In this search, the setting that changes is the share of Sn replaced by Ge, and the goal is a volume per atom of 20.71 Å³ for SiSn (rock salt), within 0.20 Å³. All runs use PET-OMAD-S in UPET. Only the following settings can be computed: 0, 25, 50, 75 and 100 %.

The first run, at 75 %, gives 18.52 Å³.
The value is below the target, but from one run we cannot yet tell which way the setting should change. A second run at 25 % gives 20.69 Å³.
The value now falls within the accepted range around the target, so the search is complete after two runs.